The task is to find the biaxial strain in the (0001) plane at which In2TeC (R3m) has an in-plane stress of -3.209 GPa, to within 0.300 GPa. The calculations use PBEsol in VASP 6.6.1. We can only run the calculation at the following settings: -2, -1, +1 and +2 %.

We start at +2 % and obtain 2.478 GPa. At this point the value is too high. Recall that more stretching needs more tensile stress. Following this, we move to -1 %, which gives -1.454 GPa. A straight line through the last two runs reaches the target at about -2.3 %. The nearest setting available is -2 %, and it gives -3.070 GPa. This is close enough to -3.209 GPa, so the search is complete after three runs.